I am looking for a crystal among 10 films with (001) faces whose ionisation energy is 7.18 eV, within 0.10 eV. Each candidate is calculated in turn with PBE+D3 in CP2K. The crystal structures had been relaxed with PBE before these calculations. Earlier calculations already give the band gap for every candidate. These values are collected in the following table.

| candidate | crystal structure | film | band gap (eV) |
|---|---|---|---|
| AlPO4(001) | P2_1 | 9.0 Å | 3.702 |
| Si5Te2O8(001) | – | 9 Å, Te at the surface | 1.515 |
| ZnAs(001) | Pbca | 11.5 Å | 0.568 |
| AgP2(001) | P2_1/c | 14.5 Å | 0.299 |
| Si5Se2O8(001) | – | 9 Å, Se at the surface | 2.374 |
| SrSnO3(001) | Pnma | 5.8 Å | 1.893 |
| SiGeO4(001) | P2_1/c | 7.0 Å | 2.897 |
| Si5S2O8(001) | – | 9 Å, S at the surface | 2.826 |
| SiO2(001) | – | 9 Å, O at the surface | 3.508 |
| KClO4(001) | Pnma | 7.4 Å | 5.457 |

For films with (001) faces, those whose band gap is larger have mostly had an ionisation energy that is higher as well, according to earlier results. That guides which candidate comes next. First candidate: AgP2(001), with an ionisation energy of 5.29 eV. The value falls short, so I move to Si5S2O8(001), where the band gap is larger (2.826 eV). It gives 7.07 eV. The last two results, on a straight line, call for a band gap near 2.982 eV. SiGeO4(001) comes closest with 2.897 eV and gives 7.19 eV. This is the crystal that was looked for, so the search ends here.